Adjusting the shear strain between [1-100] and [11-20] to reach a set mean nearest-neighbour distance in Ge (P6_3/mmc)

The aim was to find the shear strain between [1-100] and [11-20] for which Ge (P6_3/mmc) has a mean nearest-neighbour distance of 2.482 Å, to a tolerance of 0.001 Å. Calculations were carried out with PBE in GPAW. Runs are available at 0, +1.8, +3.6 and +5.4 % and at no other settings.

The first run was performed at 0 % and gave 2.492 Å.

An extreme setting was used for the first run, and its value exceeded the target. The remaining candidates therefore all lay to one side of it. Moving to +3.6 % gave 2.482 Å. With this value inside the tolerance, the search was concluded.